## Which share of Sr replaced by Pb gives the wanted lattice parameter a for SrSe (rock salt)

For SrSe (rock salt), I need the share of Sr replaced by Pb that brings the lattice parameter a to 6.1372 Å, within 0.0050 Å. The runs use PBEsol in VASP 6.6.1. Runs are possible at 0, 25, 50, 75 and 100 % only.

I begin with 0 % and get 6.2043 Å. I started at one end of the available settings and the value was too high. Every remaining setting lies on one side. With 25 % the value is 6.1846 Å. Drawing a straight line through the last two results, I expect the target at about 85 %. At 75 %, the nearest setting, the result is 6.1346 Å. That is within the tolerance, so I stop here.

Below are all runs, in the order in which I ran them.

<table>
<tr><th>share replaced (%)</th><th>a (Å)</th></tr>
<tr><td>0</td><td>6.2043</td></tr>
<tr><td>25</td><td>6.1846</td></tr>
<tr><td>75</td><td>6.1346</td></tr>
</table>